A mean nearest-neighbour distance of 2.067 Å, within 0.010 Å, is targeted for CsAsF6 (R-3) by varying the share of As replaced by Bi. All runs were made in UPET 0.3.1 with PET-MAD-S 1.6. Runs can only be performed at the following settings: 0, 33.3, 66.7 and 100 %.

The first run, at 0 %, gives 1.916 Å.

66.7 % was taken next, giving 2.066 Å. This follows because the first run, made at an extreme setting, was too low, so only settings on one side were left.

The target of 2.067 Å is thus met within tolerance, and the search stops here.